At which share of S replaced by Se does the Debye temperature of CaS (rock salt) come to 364.45 K, within a tolerance of 6.00 K? To answer this, a series of PET-OMAD-S calculations was run in UPET 0.3.1. Calculations are available only at 0, 25, 50, 75 and 100 %, so the answer can be given only in terms of these settings.

A first calculation at 25 % gives a value of 413.67 K.

This value is above the target, and to find out which way to proceed a second run is made at 0 %, which gives 453.54 K.

A linear estimate from the two latest runs gives about 56 % for the target, and the nearest available setting, 50 %, produces 377.34 K.

The last step went in the right direction but not far enough, so the next run is made further on, at 100 %, giving 322.84 K.

The results at 50 % and 100 % bracket the target, and the next run accordingly uses 75 %, which lies between them. It yields 349.03 K.

At this point the search stops without success. The results for 50 % and 75 % enclose the target of 364.45 K, yet these neighbouring settings both miss the tolerance. Of the two, 50 % comes closest with 377.34 K, and a linear estimate between them puts the target at approximately 61 %.